Among 9 crystals of space group R-3m, we seek an elastic constant C33 of 55 GPa, allowing a deviation of 10 GPa. Calculations with PBE in VASP proceed one candidate at a time. The following table gives, for every candidate, the mean nearest-neighbour distance known from earlier calculations.

```
candidate  mean nearest-neighbour distance (Å)
Al2AsP                                   2.568
MgZn4O5                                  2.154
LiSbO2                                   2.339
GaAlN2                                   2.071
TiTaSi2                                  2.550
Cs2Rb2PI                                 3.562
NaYS2                                    2.799
GaInN2                                   2.217
YAgS2                                    2.770
```

The choice of the next candidate follows a trend seen in earlier results for crystals of space group R-3m: a larger mean nearest-neighbour distance mostly comes with a lower elastic constant C33.

The first candidate is YAgS2, and its elastic constant C33 comes out as 73 GPa.

Too high a value calls for a larger mean nearest-neighbour distance. With 2.799 Å, NaYS2 fits, and its calculation yields 67 GPa.

We are above the target and move to Cs2Rb2PI, whose mean nearest-neighbour distance of 3.562 Å is larger. This gives 9 GPa.

This search does not reach its target of 55 GPa. After three runs, the results and the guiding rule confine the mean nearest-neighbour distance of the wanted crystal to values between 2.799 Å and 3.562 Å, a range that no untried candidate occupies. The value nearest to it is 67 GPa, obtained for NaYS2.